**Screening of point defects in crystals that contain selenium for a target maximum gap near the Fermi level**

Target: a maximum gap near the Fermi level of 1.51 eV within 0.05 eV, among 10 point defects in crystals that contain selenium. Each candidate was calculated individually with PBEsol using the unnamed code. For each candidate, the distance to the site's neighbours is available from earlier calculations and is given in the following table.

| candidate | crystal structure | defect | mean distance to neighbours (Å) |
|---|---|---|---|
| MgPSe3 | – | 7.14% Si, sheet | 2.250 |
| Al2SeS | – | As-doped, sheet, cell of 32 atoms | 2.405 |
| Bi2SeO2 | I4/mmm | 7.69% Te | 3.552 |
| Al4SeC2S | I-4 | Cl-doped, cell of 64 atoms | 2.564 |
| ZnCu2SiSe4 | I-4 | In-doped, cell of 32 atoms | 2.637 |
| SrYCuSe3 | Cmcm | 16.7% Pd | 2.566 |
| Sn2SeS3 | – | Zr-doped, sheet, cell of 36 atoms | 2.610 |
| Ag2WSe4 | – | V-doped, sheet, cell of 28 atoms | 2.313 |
| Gd2SeO2 | P-3m1 | 8.33% F | 2.413 |
| Zr2HfSe6 | – | S-doped, sheet, cell of 36 atoms | 2.535 |

Earlier results for point defects in crystals that contain selenium show that those with a larger distance to the site's neighbours mostly have a smaller maximum gap near the Fermi level. This trend guided the choice of candidates.

First, In-doped ZnCu2SiSe4 was calculated. The result is 0.39 eV.

To raise the result, a candidate with a smaller distance to the site's neighbours was selected: V-doped Ag2WSe4, with 2.313 Å. It gives 1.01 eV.

The value lies below the target. MgPSe3 with 7.14% Si, whose distance to the site's neighbours is smaller at 2.250 Å, was calculated next and gives 2.00 eV.

The search ended without a match. From the results obtained and the selection rule, the target crystal is expected to have a distance to the site's neighbours between 2.250 Å and 2.313 Å, but none of the untried candidates falls in this interval. The closest value was obtained for MgPSe3 with 7.14% Si, at 2.00 eV.